The film height of LaLuTe6 (single layer) should come to 9.28 Å (tolerance 0.01 Å). The biaxial strain in its plane is varied, and each setting is calculated with PBE in GPAW. We can set up runs at -1.5, -0.75, 0, +0.75 and +1.5 % and at no other setting.

Starting at 0 %, the calculation gives 9.33 Å. With the value above target, the next run goes to +1.5 % to see the trend. It gives 9.22 Å. Drawing a straight line through the two latest results points to roughly +0.68 %. At +0.75 %, the nearest setting, the value is 9.27 Å. Close enough to 9.28 Å. Stopped after three runs.